**Tuning the density of ZrTe (NiAs type) by share of Te replaced by Se**

Search for the share of Te replaced by Se that brings the density of ZrTe (NiAs type) to 7.55 g/cm³, within 0.04 g/cm³, using PBEsol calculations in GPAW 26.7.0. The available settings are 0, 33.3, 50, 83.3 and 100 %. No runs are possible between or beyond them.

First run at 100 %: 7.36 g/cm³. A value below the target at the end of the range leaves only one direction open. The run with 83.3 % comes next and gives 7.45 g/cm³. Drawing a straight line through the last two points puts the target near 65 %. The closest setting on offer is 50 %. Result: 7.63 g/cm³. Between 50 % and 83.3 % there is no further setting, and the target of 7.55 g/cm³ sits between them. Neither result is within tolerance. Nearest: 50 %, giving 7.63 g/cm³. Interpolating linearly gives about 65 %.